Which of 13 crystals that contain tin has a band gap of 2.760 eV within 0.100 eV? To answer this, candidates were calculated one after another using PBEsol as implemented in GPAW. The structures employed here were taken from earlier relaxations performed with LDA. The mean atomic mass of each candidate is already known and is listed below.

```
candidate,mean atomic mass (u)
Ba2TiSnO6 (P4mm),53.72
BaSrHfSnO6 (P4mm),61.81
SnPbO3 (Amm2),74.78
Ba4ZrSnO8 (C2/m),63.37
BaSn2PbO6 (P4/mmm),67.79
SnSiO3 (Amm2),38.96
GaInCd3SnO8 (Cm),54.89
Ti3SnO8 (C2/m),32.53
Sn3C (P-3m1),92.04
Li3ZnPt3Sn (Pmm2),98.77
Ge2Sn2SeS (P4mm),82.29
MgSn2O4 (Imma),46.53
SiSn (R-3m),73.40
```

The choice of the next candidate draws on earlier results for crystals that contain tin, in which a higher mean atomic mass was mostly accompanied by a smaller band gap.

The calculation for SnPbO3, the first candidate, gives 1.405 eV. Being below the target, this result points to a lower mean atomic mass. Ba2TiSnO6, with 53.72 u, was therefore calculated next and gives 2.728 eV. This is the crystal sought, identified after two runs.